# ZnS (P6_3mc): finding the pressure that gives the wanted lattice parameter c

I want to know at which pressure the lattice parameter c of ZnS (P6_3mc) reaches 30.77 Å, within 0.02 Å. I answer this with Stillinger-Weber calculations in LAMMPS. The available runs cover 0, 1.5, 3 and 4.5 GPa and nothing in between.

At 0 GPa the result is 31.22 Å. At this point the value was too high, and it is known that pressure usually shortens the lattice parameters. Following that, I tried 1.5 GPa, which gave 31.04 Å. The value moved toward the target but not enough, so I try 4.5 GPa, further along. It gives 30.78 Å. This lies close enough to the target of 30.77 Å, and I stopped after three runs.